Screening of crystals that contain aluminium for a specified band gap

Among 8 crystals that contain aluminium, a crystal with a band gap of 3.504 eV, within 0.200 eV, was sought by calculating the band gap of one candidate after another with DD-PBE0 in VASP. All calculations start from geometries that had been relaxed with HSE06.

The mean atomic mass of each candidate is already known and is listed in the following table.

| candidate | structure | mean atomic mass (u) |
|---|---|---|
| AlCdAgTe3 | Cm | 105 |
| LaAlO3 | R-3c | 43 |
| NbAlO4 | C2/m | 31 |
| ScAlO3 | R-3c | 24 |
| AlCuO2 | R-3m | 31 |
| AlHgNO | Pmma | 64 |
| Y3Sc2AlN6 | C2/m | 39 |
| ZnAlNO | Pmc2_1 | 31 |

Earlier results for crystals that contain aluminium show that those with a higher mean atomic mass mostly have a smaller band gap, and this trend guided the choice.

A calculation for NbAlO4, the first candidate, yields 6.053 eV. The value being too high, the search turns to AlHgNO, which has a higher mean atomic mass (64 u). Its calculated value is 3.641 eV. Its result meets the target of 3.504 eV within the tolerance, which identifies it as the crystal sought.